Search of crystals that contain tantalum for a given mean nearest-neighbour distance

PET-OMAD-S calculations in UPET 0.3.1, one candidate at a time, seek a mean nearest-neighbour distance of 1.96 Å (within 0.02 Å) among 11 crystals that contain tantalum.

The candidates, with their known mean atomic mass:

```
candidate,structure,mean atomic mass (u)
TaNb2C3,P-6m2,67
TaV3C4,Pm-3m,48
ZrTa3Si4,Pm,93
TiTaW2Mo4,P4/mmm,123
TiTa3NbC5,Imm2,74
Ta2P3,Pnma,91
Ta4WMoC6,P3m1,90
TaAl2,Cmmm,78
HfTaVC3,P3m1,74
TiTa6,R-3,162
TaAl2B6,R-3m,33
```

In earlier results for crystals that contain tantalum, the mean nearest-neighbour distance is mostly larger where the mean atomic mass is higher. Candidates are chosen accordingly. The first candidate is TiTa6, with a mean nearest-neighbour distance of 2.82 Å. Since the value is too high, the search moves to a lower mean atomic mass: TaNb2C3 (67 u), giving 2.25 Å. To bring the value down, TaAl2B6 with a lower mean atomic mass (33 u) is calculated next: 1.95 Å. This crystal meets the target 1.96 Å within the tolerance and ends the search after three runs.